The aim here is to find the pressure that gives CsRbSr2I6 (P4/mmm) a mean nearest-neighbour distance of 3.231 Å within 0.010 Å. All calculations were done with PBEsol in GPAW 26.7.0. Only 0, 1, 2 and 4 GPa can be used as settings.

A first run at 2 GPa results in 3.308 Å.

At this point the result was too high. It is known that pressure usually brings the atoms closer together, so the next run used 4 GPa and gave 3.229 Å. This falls within the tolerance, which ends the search after two runs.